One candidate at a time, the elastic constant C33 is calculated with PET-OMAD-S in UPET until one of 9 crystals that contain gallium gives 378.5 GPa within 5.0 GPa.

Earlier calculations give the following volume per atom for the candidates.

```
candidate    structure  volume per atom (Å³)
Al4Ga2As3N3       P3m1                16.148
GaIn5P6           P31m                24.459
Ga4BAs5            R3m                20.813
BaLi2Ga2        I4/mmm                23.238
GaBAs2            P3m1                17.897
Sc4GaN5         I4/mmm                10.851
Ga2BSb3           P3m1                24.682
Al3Ga2BP6         P3m1                18.842
Ga2InAsP2        I-4m2                22.672
```

Guide for the search: in crystals that contain gallium, earlier results pair a larger volume per atom mostly with a lower elastic constant C33.

Starting with Ga4BAs5, the elastic constant C33 comes out as 158.0 GPa. Since the value is below the target, Sc4GaN5 follows, with its smaller volume per atom of 10.851 Å³. It gives 377.7 GPa. This crystal meets the target within tolerance, found after two runs. End of search.